One at a time, 9 crystals that contain oxygen are calculated with rVV10 in VASP until one gives an effective hole mass of 0.795 mₑ within 0.030 mₑ. Prior to these calculations, the geometries were relaxed using r2SCAN.

For each candidate, the band gap from earlier calculations is shown below.

```
candidate  structure  band gap (eV)
Lu2O3           R-3c            3.9
LuScAl2O6     P2_1/c            3.0
Li7VO6            R3            1.8
Li7TaO6           R3            4.5
ZrSnO3          P4mm            1.3
Sc2AlGaO6      P-6m2            3.1
Lu2SO2          Ima2            2.1
Li7NbO6           R3            3.8
CaTi2PbO6       P4mm            2.0
```

For crystals that contain oxygen, earlier results show that a larger band gap mostly goes with a larger effective hole mass. This trend guides the choice of the next candidate.

1. Starting with ZrSnO3 yields 0.531 mₑ.
2. Next is CaTi2PbO6, whose band gap of 2.0 eV is larger. Its result is 0.780 mₑ.

This crystal is the one sought, and the search ends after two runs.